We search 16 crystals that contain selenium for a volume per atom of 20.875 Å³, within 0.500 Å³, calculating one candidate at a time with MACE-MPA-0 in MACE 0.3.16.

The mean atomic mass is known for each crystal, and we list it below:

\begin{tabular}{lr}
\hline
candidate & mean atomic mass (u) \\
\hline
LaScB2Se6 (R-3) & 67.9 \\
BaCaCu2Se4 (P4/mmm) & 77.5 \\
Zn4Cd2Te2SeS3 (Cm) & 76.4 \\
Li2Al2SeS3 (C2) & 30.4 \\
GaInCu2Se4 (I-4) & 78.4 \\
Mg2Cd2HgSe5 (P3m1) & 86.9 \\
Mg2SeS (Pmmn) & 39.9 \\
Ga2In2Te3Se (Fmm2) & 103.9 \\
TiPbSe3 (P4mm) & 98.4 \\
Na2SeO4 (Cmcm) & 27.0 \\
CsYHgSe3 (Cmcm) & 109.9 \\
Sc2GeTe2Se2 (Imm2) & 82.2 \\
CdPb6Se7 (R-3m) & 136.3 \\
RhSbSe (P2\_13) & 101.2 \\
MoSnSe4 (Imma) & 88.4 \\
RbYb2TlSe2S2 (R3m) & 107.3 \\
\hline
\end{tabular}

For crystals that contain selenium, earlier results tell us something useful: when the mean atomic mass is higher, the volume per atom is mostly larger too. So we let the mean atomic mass steer the search.

1. We try CsYHgSe3 first and find 32.791 Å³.
2. Too high. We move to a lower mean atomic mass and take Li2Al2SeS3, whose mean atomic mass is 30.4 u. It gives 20.980 Å³.

So this is the crystal we are looking for, and we stop after two runs.